To find which of 13 films with (11-20) faces that contain selenium reaches a surface energy of 0.58 J/m² within 0.02 J/m², the surface energy is calculated for one candidate after another with MACE-MPA-0+D3(BJ) in MACE 0.3.16.

The table lists the mean nearest-neighbour distance of every candidate, taken from earlier calculations.

| candidate | crystal structure | film | mean nearest-neighbour distance (Å) |
|---|---|---|---|
| MnCdSe2(11-20) | R3m | 6.4 Å | 2.5228 |
| Cd2TeSe(11-20) | R3m | 4.5 Å | 2.6518 |
| MgCd4Te2Se3(11-20) | R3m | 8.8 Å | 2.6456 |
| MgHgTeSe(11-20) | R3m | 13.5 Å | 2.6597 |
| MgCdSe2(11-20) | R3m | 4.3 Å | 2.5299 |
| Zn3Cd2Se2S3(11-20) | R3m | 8.0 Å | 2.3705 |
| ZnSe(11-20) | R3m | 6.0 Å | 2.4085 |
| CdHgSeS(11-20) | R3m | 4.2 Å | 2.5301 |
| Gd2SeO2(11-20) | P-3m1 | 7.7 Å | 2.3518 |
| ZnAl4As4Se(11-20) | R3m | 6.0 Å | 2.4135 |
| Mg3Se2S(11-20) | P3m1 | 4.1 Å | 2.4398 |
| MgZnSe2(11-20) | P3m1 | 4.1 Å | 2.4224 |
| ZnHgSeS(11-20) | P3m1 | 6.2 Å | 2.3920 |

Among films with (11-20) faces that contain selenium, a larger mean nearest-neighbour distance mostly goes with a lower surface energy, according to earlier results. The search uses this.

Starting with Gd2SeO2(11-20) gives a surface energy of 1.44 J/m². Since the value is above the target, a candidate with a larger mean nearest-neighbour distance follows: MgHgTeSe(11-20), at 2.6597 Å. Result: 0.33 J/m². Since the value is below the target, a candidate with a smaller mean nearest-neighbour distance follows: CdHgSeS(11-20), at 2.5301 Å. Result: 0.33 J/m². This is too low, so the next candidate has a smaller mean nearest-neighbour distance: Mg3Se2S(11-20), with 2.4398 Å. It gives 0.57 J/m². It matches the target of 0.58 J/m². Search complete after four runs.